Searching films that contain indium for a target ionisation energy

The target is an ionisation energy of 5.065 eV, within 0.040 eV. There are 10 films that contain indium to choose from. Candidates are calculated one by one, using PBE in VASP. The mean nearest-neighbour distance of every candidate is known from earlier calculations. Here they are.

| candidate | crystal structure | film | mean nearest-neighbour distance (Å) |
|---|---|---|---|
| Al3Ga2InSb6(10-10) | P31m | 13.3 Å | 2.69 |
| InAgS2(110) | I-42d | 6.3 Å | 2.45 |
| Al2Ga2InAs5(11-20) | R3m | 4.1 Å | 2.45 |
| GaInTe2(11-20) | R-3m | 8.6 Å | 2.90 |
| In3AsP2(100) | I-4m2 | 8.5 Å | 2.57 |
| Al2GaInN4(11-20) | P3m1 | 4.9 Å | 1.89 |
| In2O3(010) | Pbcn | 11.2 Å | 2.14 |
| In2SbP(11-20) | R3m | 4.4 Å | 2.60 |
| Ga2In3AsP4(11-20) | R3m | 4.1 Å | 2.41 |
| GaIn2SbAs2(010) | Imm2 | 19.6 Å | 2.59 |

Earlier results for films that contain indium show a trend. Those with a larger mean nearest-neighbour distance mostly have a lower ionisation energy. This guides the choice.

Start with Al2GaInN4(11-20). The calculation gives 5.275 eV. This lies above the target. A larger mean nearest-neighbour distance should help. In2O3(010) is taken next, with a mean nearest-neighbour distance of 2.14 Å. The result is 6.372 eV. The result for In2O3(010) moved away from the target. This goes against the rule of thumb. So the mean nearest-neighbour distance is not all that counts. The search goes on. As the result lies above the target, the search continues with GaInTe2(11-20), where the mean nearest-neighbour distance is larger at 2.90 Å, and obtains 4.986 eV. Too low. The next candidate needs a smaller mean nearest-neighbour distance. That is Al3Ga2InSb6(10-10), at 2.69 Å. Its result is 4.794 eV. This step went the wrong way. Al3Ga2InSb6(10-10) was chosen for its mean nearest-neighbour distance, but the result moved away. The mean nearest-neighbour distance alone does not decide. The search continues. With the result too low, we turn to In3AsP2(100), which has a smaller mean nearest-neighbour distance (2.57 Å). Result: 5.080 eV. In3AsP2(100) reaches 5.080 eV, close enough to 5.065 eV. It took five runs to find it.